### The biaxial strain in the (001) plane needed for a given density of HfNb2Pb3O9 (Cmmm)

At which biaxial strain in the (001) plane does the density of HfNb2Pb3O9 (Cmmm) reach 9.36 g/cm³, within 0.01 g/cm³? Calculations with WC in SIESTA answer the question. Calculations are available only at -1, -0.5, 0, +0.5 and +1 %.

At 0 %, the first calculation gives 9.23 g/cm³. The value found up to this point is too low. Stretching a crystal usually lowers its density, so the search moves to -0.5 %, where the result is 9.30 g/cm³. Drawing a straight line through the last two results puts the target near -0.93 %. The run is made at -1 %, the nearest available setting, and gives 9.36 g/cm³. Since the value is now within the tolerance, no further runs are needed. The search took three runs in all.